# Looking through crystals of three elements for a set band gap

Which of 14 crystals of three elements has a band gap of 5.11 eV, within 0.20 eV? The band gap is calculated with PBE0 in VASP, one candidate at a time. A separate method, PBEsol, was used to relax the structures first. The mean atomic mass of each candidate is known in advance, as the table shows:

```
candidate                  mean atomic mass (u)
B2PN (R3m)                                 16.7
K3TeH (Pm-3m)                              49.2
Mg3Se2S (I-4m2)                            43.8
GaInO3 (P6_3/mmc)                          46.5
Si3Pb3N8 (P-6)                             58.4
Sn4Se5S3 (P1)                              80.5
ScBiO3 (P3m1)                              60.4
MgZnSe2 (R-3m)                             61.9
LuPtSb (half-Heusler)                     163.9
LaScO3 (R-3c)                              46.4
YVO4 (I4_1/a)                              34.0
PbTiO3 (cubic perovskite)                  60.6
Li2BrCl (P4/mmm)                           32.3
SrTiO3 (I4/mcm)                            36.7
```

In earlier results for crystals of three elements, those with a higher mean atomic mass mostly had a smaller band gap. This rule shapes which candidate comes next.

The search opens with LuPtSb. Its band gap is 1.30 eV.

This is below the target. A candidate with a lower mean atomic mass should help, and Sn4Se5S3 has one, at 80.5 u. Its result is 2.95 eV.

The result is too low. The next pick is SrTiO3, with a lower mean atomic mass of 36.7 u. It returns 4.12 eV.

That is too low, so the next candidate should have a lower mean atomic mass. The choice is Li2BrCl, whose mean atomic mass is 32.3 u. It gives 7.72 eV.

This is above the target. A candidate with a higher mean atomic mass should help, and YVO4 has one, at 34.0 u. Its result is 5.09 eV.

The result falls within the tolerance. This is the crystal the search set out to find.